Here is the question. At which biaxial strain in the (11-20) plane does the density of CdSe (wurtzite) reach 5.808 g/cm³, within 0.004 g/cm³? We answer it with bond-order calculations in LAMMPS 22 Jul 2025. There are runs at -1.5, -1, -0.5 and 0 %. Those are the only settings we can use.

At -1.5 %, the first run gives 5.838 g/cm³. The value came out too high. What we know is that stretching a crystal usually lowers its density. So -0.5 % is the sensible next step. It gives 5.782 g/cm³. From a straight line through the last two runs, the target sits at roughly -0.96 %. Running at -1 %, the closest option, gives 5.809 g/cm³. This meets the target 5.808 g/cm³ within the tolerance. No more runs are needed.